The question is at what biaxial strain in the (0001) plane the density of SnSeS (P3m1) reaches 5.509 g/cm³, to within 0.006 g/cm³. It is answered by calculations with LDA in CP2K. We can run at -1.5, -0.75, 0, +0.75 and +1.5 % and at no other settings.

Starting at 0 %, the result is 5.522 g/cm³.

Because stretching a crystal usually lowers its density, and the current value is too high, +0.75 % is the setting to try next. It gives 5.494 g/cm³.

Search ends without a match. The target of 5.509 g/cm³ falls between the results for 0 % and +0.75 %, adjacent settings, and both miss by more than the tolerance. Best available: 0 %, giving 5.522 g/cm³. Linear interpolation puts the target at roughly +0.35 %.